Goal: among 11 crystals that contain silver, one with a band gap of 0.56 eV, within 0.10 eV. I run r2SCAN in GPAW on the candidates one after the other. The structures are not relaxed at this level. I took them from a PBEsol relaxation done beforehand.

I list the known mean atomic mass of every candidate here:

```json
[
  {"candidate": "ZnAg2SnTe4", "structure": "I-42m", "mean atomic mass (u)": 113.78},
  {"candidate": "K2AgI3", "structure": "P-3m1", "mean atomic mass (u)": 94.46},
  {"candidate": "MgAgSb", "structure": "half-Heusler", "mean atomic mass (u)": 84.64},
  {"candidate": "InCuAgSn", "structure": "Pm", "mean atomic mass (u)": 101.24},
  {"candidate": "HfCrAgS4", "structure": "P2/m", "mean atomic mass (u)": 66.66},
  {"candidate": "RbAgCl2", "structure": "P-3m1", "mean atomic mass (u)": 66.06},
  {"candidate": "MgAgPdSn", "structure": "F-43m", "mean atomic mass (u)": 89.33},
  {"candidate": "Mg2Ag4Ge2Te5S3", "structure": "P1", "mean atomic mass (u)": 84.97},
  {"candidate": "LiAgH4N2", "structure": "Fdd2", "mean atomic mass (u)": 18.36},
  {"candidate": "AgW3", "structure": "Fm-3m", "mean atomic mass (u)": 164.85},
  {"candidate": "Cu7AgO4", "structure": "R-3m", "mean atomic mass (u)": 51.39}
]
```

Previous results for crystals that contain silver link a higher mean atomic mass with a smaller band gap in most cases, and I choose the next candidate with that in mind.

The first candidate is MgAgSb, and its band gap comes out as 0.00 eV.

To bring the value up I chose HfCrAgS4, whose mean atomic mass of 66.66 u is lower. Its result is 0.62 eV.

Close enough to 0.56 eV. This is the one.